Finding the thickness of a film with (0001) faces at which In2O3 (R-3c) reaches the wanted band gap

My goal was a band gap of 1.638 eV for In2O3 (R-3c), within 0.020 eV, by adjusting the thickness of a film with (0001) faces. I did the calculations in GPAW at the PBEsol level. The settings available to me are 7.3, 9.7, 12.1 and 14.6 Å, and nothing in between.

I started at 12.1 Å and got 1.299 eV. That is too low, and from one run I couldn't tell which way to go, so I tried 14.6 Å next. It gave 1.243 eV. Wrong direction. On the other side, at 9.7 Å, I got 1.446 eV. I was heading the right way but hadn't reached the target, so I tried 7.3 Å next. The result was 1.629 eV. That falls within the tolerance, so I did not need further runs. It took four runs in all.

Below are all the runs I just described, in the order I made them.

| thickness (Å) | band gap (eV) |
|---|---|
| 12.1 | 1.299 |
| 14.6 | 1.243 |
| 9.7 | 1.446 |
| 7.3 | 1.629 |